The question addressed by these r2SCAN calculations in VASP is at which biaxial strain in the (10-10) plane the volume per atom of ZnCd2Hg3Te6 (P3m1) equals 35.11 Å³, within a tolerance of 0.06 Å³. Runs can be performed at 0, +1.2, +2.4 and +3.6 %, and at no settings in between.

The search begins at +1.2 %, with a result of 34.68 Å³. At this point the result is too low. It is known that stretching a crystal usually gives it more volume. This points the search toward +3.6 %, where the value is 35.54 Å³.

A straight line through the last two runs reaches the target at about +2.4 %. The nearest available setting is +2.4 %, which gives 35.11 Å³. The value is close enough to the target, and the search ends after three runs.